Using UPET at the PET-OMat-S level, we looked for a crystal among 13 crystals that contain gallium whose isotopically pure lattice thermal conductivity at 300 K is 85.17 W/(m K), within 3.00 W/(m K), one calculation at a time. The Debye temperature of each candidate is already known from earlier calculations:

| candidate | elastic Debye temperature (K) |
|---|---|
| GaIn4Sb2P3 (Imm2) | 247.2 |
| Ga6Sb5P (Pmm2) | 261.4 |
| AlGa2BN4 (P-42m) | 820.1 |
| GaAlN2 (Pmn2_1) | 744.2 |
| Al3Ga2InP6 (P3m1) | 427.7 |
| YGaN2 (P-4m2) | 351.4 |
| Ga4SbAs2P (R3m) | 304.4 |
| GaB3P4 (P-43m) | 733.6 |
| MgGaInO4 (Imma) | 488.6 |
| AlGa2SbAs2 (P3m1) | 299.1 |
| Al3GaIn2P6 (P3m1) | 397.1 |
| GaB2SbAs2 (I-4m2) | 420.1 |
| Ga2InN3 (Imm2) | 516.7 |

Going by earlier results for crystals that contain gallium, candidates with a higher Debye temperature should mostly have a higher isotopically pure lattice thermal conductivity at 300 K, so the choice is made on that basis. First up is AlGa2SbAs2: its isotopically pure lattice thermal conductivity at 300 K comes out at 17.46 W/(m K). Since the value falls short, we chose GaB3P4, with a higher Debye temperature of 733.6 K, and obtained 85.51 W/(m K). So this is the one, and the search is complete after two runs.